The aim is a minimum direct gap of 5.309 eV (within 0.200 eV) among 12 crystals of two elements. r2SCAN+D3(BJ) calculations in GPAW 26.7.0 treat one candidate at a time. Crystal structures were relaxed beforehand with PBEsol. For every candidate, mean atomic mass is known in advance:

| candidate | structure | mean atomic mass (u) |
|---|---|---|
| ZnS | wurtzite | 48.72 |
| MgF2 | fluorite | 20.77 |
| AlP | wurtzite | 28.98 |
| Li3Sb | Fm-3m | 35.65 |
| BP | zinc blende | 20.89 |
| BaSe2 | I4/mmm | 98.42 |
| Si3N4 | P6_3/m | 20.04 |
| Si2Sn | P3m1 | 58.29 |
| RbCl | rock salt | 60.46 |
| BaS2 | I4/mmm | 67.15 |
| GaSb | zinc blende | 95.74 |
| HgF2 | fluorite | 79.53 |

Among crystals of two elements, a higher mean atomic mass has mostly gone with a smaller minimum direct gap in earlier results. The choice of candidates follows this trend. We begin with ZnS, obtaining 2.863 eV. Next is Si3N4, whose mean atomic mass of 20.04 u is lower. Its result is 5.239 eV. Since this agrees with the target of 5.309 eV, the search ends with this crystal.